We want to find the strain along [110] under uniaxial stress at which ZnAlCd (P4mm) has a Fermi velocity of 10.36 ×10⁵ m/s, give or take 0.02 ×10⁵ m/s. To get there, we run PBEsol in GPAW. Keep in mind that the choices are -3, -2, -1 and 0 %. We can't do a run at any other setting.

Starting at -3 %, we get 10.31 ×10⁵ m/s.

Here the first run already used the outermost setting and landed too low. With only one side left to try, we take -1 %, and the result is 10.45 ×10⁵ m/s.

A straight line through the last two runs hits the target at about -2.3 %. The nearest setting we can use is -2 %, which gives 10.42 ×10⁵ m/s.

The target of 10.36 ×10⁵ m/s lies between the results for -3 % and -2 %, which are neighbouring settings, but neither one is within the tolerance. The closer of the two is -3 %, at 10.31 ×10⁵ m/s. A straight line between the two results would hit the target at about -2.5 %.